Here the question was which of 8 crystals of space group P4/mmm that contain silicon reaches a Fermi velocity of 5.08 ×10⁵ m/s, to within 0.05 ×10⁵ m/s. The candidates were done one after another with PBEsol in GPAW. Before these calculations, the structures were relaxed with PBE, which is a different method from the one used for the values here. The mean atomic mass of every candidate was known beforehand. Here it is:

| candidate | mean atomic mass (u) |
|---|---|
| TiNiSi2 | 40.7 |
| NbWSiC | 79.2 |
| NbCrSiC | 46.2 |
| TaNbSiC | 78.5 |
| CoRuSi2 | 54.0 |
| NbVSiC | 46.0 |
| TiNbSiC | 45.2 |
| HfNiSi2 | 73.3 |

For crystals of space group P4/mmm that contain silicon, earlier results suggest a trend: the mean atomic mass and the Fermi velocity tend to rise together, so those with a higher mean atomic mass mostly have a higher Fermi velocity. This guides which one to pick.

I started with NbVSiC, which gives 4.33 ×10⁵ m/s. This is less than the target, which points toward a higher mean atomic mass. CoRuSi2, with 54.0 u, gives 4.05 ×10⁵ m/s. This time the rule of thumb failed: CoRuSi2 ended up further from the target. Clearly there is more to it than the mean atomic mass, but the search continues. Since the value falls short, the next candidate is TaNbSiC, whose mean atomic mass of 78.5 u is higher. The result is 5.95 ×10⁵ m/s. The value is too high. Going to a lower mean atomic mass leads to HfNiSi2 at 73.3 u, which gives 5.11 ×10⁵ m/s. That is close enough to 5.08 ×10⁵ m/s, so the search stops with this crystal.